This memo tracks a search through 15 crystals that contain lutetium for a band gap of 2.19 eV, within 0.20 eV. Each candidate is run separately with PBEsol in VASP 6.6.1.

Earlier calculations give the following formation energy for each candidate.

```
candidate           formation energy (eV/atom)
LuScB2S6 (R-3)                          -1.117
LuYSi2O7 (C2/m)                         -3.322
Cs3LaLu2S6 (C2/m)                       -1.876
NaLuPd6O8 (Pm-3)                        -1.217
LuScC3N6 (Cm)                           -0.788
LuVMo2 (P2/m)                            0.273
LuSc5Ta2O14 (C2)                        -3.395
LuCd2Pt (P4/mmm)                        -0.514
LuScO3 (P-3m1)                          -3.642
TbLuTe2 (R-3m)                          -1.330
Lu2CoRu5B4 (Cmmm)                       -0.474
Lu2S3 (R-3c)                            -2.028
LuYCl6 (P-6)                            -2.287
LuTl3 (Cu3Au type)                      -0.195
Lu3Si2F (P-4m2)                         -1.090
```

For crystals that contain lutetium, earlier results point to a trend: as the formation energy goes up, the band gap mostly goes down. So a higher formation energy suggests a smaller band gap, and we pick accordingly.

Starting with LuYCl6, we get a band gap of 3.88 eV. The result is above target, so a higher formation energy is called for. Lu3Si2F has -1.090 eV/atom and comes out at 0.00 eV. A linear estimate from the last two points lands at about -1.766 eV/atom for formation energy. The closest remaining candidate is Cs3LaLu2S6 (-1.876 eV/atom), which gives 2.08 eV. That matches the target of 2.19 eV, and the search ends with this crystal.